Goal: find the pressure at which ZrHfPb2O6 (P4/mmm) has a density of 9.375 g/cm³, within 0.020 g/cm³. We use PBEsol calculations in VASP 6.6.1. The data set covers 0, 3, 6 and 9 GPa and no other settings.

We start at 0 GPa. This gives 9.227 g/cm³.
The current value is too low. The next setting is 3 GPa, because pressure raises the density. The result is 9.381 g/cm³.
This meets the target of 9.375 g/cm³. The setting is 3 GPa, with 9.381 g/cm³. The search took two runs.
For exactly 9.375 g/cm³, interpolation between the runs gives about 2.88 GPa.